r2SCAN calculations in GPAW are used to find the strain along [100] under uniaxial stress that gives GeSnSb2Te5 (Cm) a volume per atom of 33.16 Å³. A result within 0.03 Å³ counts as a match. The choice of setting is limited to 0, +0.75, +1.5 and +2.25 %.

The first run, at 0 %, gives 32.67 Å³. The value so far is too low. It is known that stretching a crystal usually gives it more volume. The next setting is therefore +0.75 %. It gives 32.83 Å³. A linear estimate from the last two runs puts the target near +2.30 %. The run is made at +2.25 %, the closest available setting. The result is 33.17 Å³. This lies close enough to the target of 33.16 Å³. The search stops after three runs.

The complete set of runs is tabulated here in sequence.

| strain (%) | volume per atom (Å³) |
|---|---|
| 0 | 32.67 |
| 0.75 | 32.83 |
| 2.25 | 33.17 |